Aim: find the biaxial strain in the (001) plane at which CdGe2SnO7 (C2) has a band gap of 2.035 eV, within 0.004 eV. The runs use PBE in Quantum ESPRESSO. The crystal structures had been relaxed beforehand with r2SCAN. Worth bearing in mind that runs are limited to -2.4, -1.6, -0.8 and 0 %.

At 0 % the calculation returns 2.002 eV. Value too low on the first run, at the limit of the range. With only one side left to try, -1.6 % is the obvious next step. It returns 2.061 eV. The last two runs, joined by a straight line, point to roughly -0.89 %. Running at -0.8 %, the nearest available, gives 2.033 eV. This meets the target of 2.035 eV to within the tolerance, and the search ends.